# Tuning the density of ZrHfO4 (Pc) by strain along [001] under uniaxial stress

We seek the strain along [001] under uniaxial stress that brings the density of ZrHfO4 (Pc) to 7.979 g/cm³, within 0.006 g/cm³, using PBEsol calculations in VASP. Given: calculations can be carried out at 0, +0.75, +1.5 and +2.25 % and at no intermediate or further setting.

Run 1 (0 %): 8.057 g/cm³. It is known that stretching a crystal usually lowers its density. With the value too high, the search moves to +1.5 %, which gives 7.992 g/cm³. Continuing in the same direction, to +2.25 %: 7.963 g/cm³. The available settings do not reach 7.979 g/cm³ within the tolerance. The bracketing neighbours are +1.5 % and +2.25 %, and the closer of the two is +1.5 %, with 7.992 g/cm³. Joining the two results by a straight line, the target corresponds to about +1.84 %.